Calculations with PBE in the unnamed code are used to find at which biaxial strain in the (001) plane the volume per atom of Cs3La3Si2I4 (Cc) comes to 46.368 Å³, within 0.040 Å³. Runs could be performed at -0.5, 0, +0.5 and +1 % and at no other settings.

The first run, at 0 %, gives 46.102 Å³. Here the value was too low, and stretching a crystal usually gives it more volume. The next setting chosen on that basis was +1 %, giving 46.624 Å³. The last two runs, joined by a straight line, point to about +0.51 %. The closest available setting, +0.5 %, gives 46.362 Å³. That result is within the tolerance, and no further runs were needed.